For Co3IrSi4 (R3), we look for the share of Si replaced by Ge at which the distance to the site's neighbours comes to 2.6352 Å, allowing 0.0010 Å either way. We use MACE-MPA-0 in MACE 0.3.16 for each calculation. One practical point before we go on: calculations can be done only at 0, 6.25, 12.5 and 25 %.

The first run, at 0 %, gives 2.5990 Å. Here is what we know so far: the first run used the end of the range, and its value is too low. The remaining settings all lie on one side of it. Trying 12.5 % next, we get 2.6369 Å.

Between 0 % and 12.5 % the value passes the target, so we run at 6.25 % next and get 2.6345 Å. This falls within the tolerance, so the search is finished. For exactly 2.6352 Å, interpolation between the runs gives a setting of about 8.07 %.